I searched 13 crystals of space group P2_1 for a formation energy of -3.03 eV/atom, allowing 0.10 eV/atom either way, calculating one candidate at a time with PBE in VASP 6.6.1. The table below gives the known mean atomic mass of every candidate.

```json
[
  {"candidate": "ZrGeO4", "mean atomic mass (u)": 38},
  {"candidate": "NiRuSiGe", "mean atomic mass (u)": 65},
  {"candidate": "Fe3Ni3B2", "mean atomic mass (u)": 46},
  {"candidate": "PdIrGe2", "mean atomic mass (u)": 111},
  {"candidate": "VCdAu4", "mean atomic mass (u)": 159},
  {"candidate": "Pd2TeS3", "mean atomic mass (u)": 73},
  {"candidate": "HfSiO4", "mean atomic mass (u)": 45},
  {"candidate": "ZrSiO4", "mean atomic mass (u)": 31},
  {"candidate": "GaCo2As", "mean atomic mass (u)": 66},
  {"candidate": "Ni2SiGe", "mean atomic mass (u)": 55},
  {"candidate": "ZrSnO4", "mean atomic mass (u)": 46},
  {"candidate": "InNi2Sb", "mean atomic mass (u)": 88},
  {"candidate": "Ru4Si3Ge", "mean atomic mass (u)": 70}
]
```

I chose candidates using a trend from earlier results for crystals of space group P2_1. Within this group, a higher mean atomic mass is mostly accompanied by a higher formation energy. First I calculated Ru4Si3Ge and got -0.53 eV/atom. Too high. I picked ZrGeO4 next, with a lower mean atomic mass of 38 u, and obtained -2.43 eV/atom. The result was above the target, so the next run was ZrSiO4, with its lower mean atomic mass of 31 u. It gave -3.03 eV/atom. With this result within the tolerance, the search is over after three runs, and this is the crystal I was after.